### Searching films with (110) faces for a given ionisation energy

The question here is which of 15 films with (110) faces reaches an ionisation energy of 4.713 eV, within 0.060 eV. Candidates are calculated one after the other with PBE, using PySCF 2.15.1.

Listed below is the band gap for each candidate, known from calculations carried out earlier.

```
candidate,crystal structure,film,band gap (eV)
InSb(110),–,"9 Å, Sb at the surface",0.742
PbSe(110),rock salt,8.8 Å,1.119
In3SbAs2(110),–,"13 Å, Sb at the surface",0.263
PbS(110),rock salt,10.6 Å,0.000
CdSe(110),–,"9 Å, Se at the surface",1.422
InAs(110),–,"13 Å, As at the surface",0.487
HgTe(110),zinc blende,7.0 Å,0.980
HfSiTe4(110),Cmc2_1,7.6 Å,0.412
AlAs(110),zinc blende,14.2 Å,0.877
GaN(110),zinc blende,4.8 Å,1.192
Cd2TeSe(110),–,"9 Å, Te at the surface",1.311
Cd2SeS(110),–,"9 Å, S at the surface",1.392
CsAu(110),CsCl type,15.5 Å,1.225
In2SbAs(110),–,"9 Å, As at the surface",0.605
BP(110),zinc blende,16.1 Å,0.453
```

The choice of candidates is guided by earlier results for films with (110) faces. In these, a larger band gap has mostly come with a higher ionisation energy.

The search starts with AlAs(110), whose ionisation energy turns out to be 5.381 eV. That is above the target. The next candidate therefore has a smaller band gap: HfSiTe4(110), at 0.412 eV, which gives 4.733 eV. With this result the search is complete. It took two runs in total.